### Progress on a search of crystals of space group Immm by transverse speed of sound

We are looking for a crystal among 10 crystals of space group Immm whose transverse speed of sound is 3.395 km/s, to within 0.100 km/s. Each candidate is calculated with PBEsol in the unnamed code, one after the other.

Earlier calculations already give the mean nearest-neighbour distance for every candidate. These values are collected here.

| candidate | mean nearest-neighbour distance (Å) |
|---|---|
| TiIr2WO8 | 1.9533 |
| Al2InFe3Co6 | 2.4215 |
| K5NaMnCl8 | 2.7865 |
| NiRh2 | 2.5739 |
| Sc4InN5 | 2.2192 |
| Sc4GaN5 | 2.1940 |
| Y3In2N5 | 2.3804 |
| Zr2HfN3 | 2.2522 |
| Sc4AlN5 | 2.1675 |
| Hf2AlSi2 | 2.5457 |

A useful guide comes from earlier results for crystals of space group Immm: where the mean nearest-neighbour distance is larger, the transverse speed of sound is mostly lower.

1. A first run for Sc4GaN5 yields 5.419 km/s.
2. Since the value is too high, we picked NiRh2, which has a larger mean nearest-neighbour distance of 2.5739 Å. The result is 3.362 km/s.

With this value inside the tolerance, the search is complete and this crystal is the answer.